# Pt2Si (I4/mmm): adjusting strain along [100] under uniaxial stress to reach a prescribed mean nearest-neighbour distance

At what strain along [100] under uniaxial stress does Pt2Si (I4/mmm) attain a mean nearest-neighbour distance of 2.450 Å, to within 0.001 Å? Calculations with PBEsol in Quantum ESPRESSO 7.5 are used to answer this. Within this study, a crystal can be evaluated at 0, +0.75, +1.5 and +2.25 % only.

The search begins at +2.25 %, where the result is 2.444 Å.

The initial calculation was made at an extreme setting and produced a value below the target. This leaves only settings on one side, and the search proceeds to +0.75 %, for which the result is 2.455 Å.

A straight line through the last two results reaches the target at about +1.43 %. The nearest available setting, +1.5 %, gives 2.450 Å.

With this result inside the tolerance, the search is complete after three runs.